**Finding the share of F replaced by Cl that gives RbF (rock salt) a target lattice parameter a**

We want to find the share of F replaced by Cl at which RbF (rock salt) has a lattice parameter a of 6.357 Å, to within 0.050 Å, using PBEsol in Quantum ESPRESSO. Only the settings 0, 25, 50, 75 and 100 % are available for runs, so the search is limited to these.

A first run at 25 % comes out at 5.950 Å. The value is too low, and one run cannot show which direction helps, so we add a run at 75 %, giving 6.389 Å. That is close enough to the target of 6.357 Å, and no further runs are needed. By interpolation between the runs, exactly 6.357 Å corresponds to about 71.4 %.